Search over the pressure for TaNb2N3 (P-3m1), target lattice parameter a 3.0994 Å, tolerance 0.0020 Å. Method PBE, program VASP 6.6.1. Runs can be set up at 0, 2.5, 5, 7.5 and 10 GPa. Intermediate settings are not possible.

First run at 0 GPa: 3.1309 Å. So far the value is too high. The next run uses 5 GPa, chosen because pressure usually shortens the lattice parameters. It gives 3.1151 Å. A straight line through the last two runs reaches the target at about 10.0 GPa. Nearest available setting 10 GPa: 3.1004 Å. That meets the target 3.0994 Å within tolerance. Search stopped after three runs.